# Screening crystals that contain aluminium for a target Young's modulus

Which of 10 crystals that contain aluminium has a Young's modulus of 120.37 GPa within 6.00 GPa? The Young's modulus is calculated with rVV10 in the unnamed code, one candidate at a time.

The table lists the volume per atom of each candidate from previous calculations.

```json
[
  {"candidate": "CaAlSiH", "structure": "P3m1", "volume per atom (Å³)": 17.608},
  {"candidate": "Al4Si4TeS3", "structure": "Pm", "volume per atom (Å³)": 23.605},
  {"candidate": "AlInP2", "structure": "P-4m2", "volume per atom (Å³)": 23.626},
  {"candidate": "AlB5N6", "structure": "P-62m", "volume per atom (Å³)": 9.845},
  {"candidate": "Al2Se5", "structure": "C2/m", "volume per atom (Å³)": 25.696},
  {"candidate": "Al2Si2TeS", "structure": "P2/m", "volume per atom (Å³)": 24.924},
  {"candidate": "AlGeTe3", "structure": "P-31m", "volume per atom (Å³)": 30.806},
  {"candidate": "Zn2Al2Se5", "structure": "P-3m1", "volume per atom (Å³)": 23.346},
  {"candidate": "BaAlSiH", "structure": "P3m1", "volume per atom (Å³)": 21.404},
  {"candidate": "AlBP2", "structure": "P-4m2", "volume per atom (Å³)": 16.203}
]
```

Among crystals that contain aluminium, a larger volume per atom has mostly gone with a lower Young's modulus in earlier results. The choice is guided by this.

First, Zn2Al2Se5 is calculated, giving 51.79 GPa. A smaller volume per atom should raise the result, so AlBP2 (16.203 Å³) is calculated next, giving 185.71 GPa. A linear estimate from the last two results places the target at a volume per atom of about 19.688 Å³. The closest remaining candidate is BaAlSiH, at 21.404 Å³, which gives 90.89 GPa. The straight line through the last two results reaches the target near a volume per atom of 19.787 Å³. The nearest candidate left is CaAlSiH (17.608 Å³), with 92.75 GPa. Based on the results so far and the search rule, the wanted crystal should have a volume per atom between 16.203 Å³ and 17.608 Å³, but none of the untried candidates falls in this range. The closest result was that of CaAlSiH, 92.75 GPa.